At which strain along [0001] under uniaxial stress does the volume per atom of BaCO3 (R3m) reach 15.341 Å³, within 0.020 Å³? We answer this with r2SCAN calculations in GPAW. The setting must come from the list 0, +1.5, +3 and +4.5 %, as these are the only values at which a run is possible.

The search opens with a run at 0 %. It yields 15.072 Å³. The value so far is too low. Since stretching a crystal usually gives it more volume, the next run moves to +1.5 %, which gives 15.201 Å³.

A straight line through the last two runs reaches the target at about +3.1 %. The nearest available setting is +3 %, and it gives 15.329 Å³. Here the result reaches the target of 15.341 Å³ within the tolerance, and the search ends.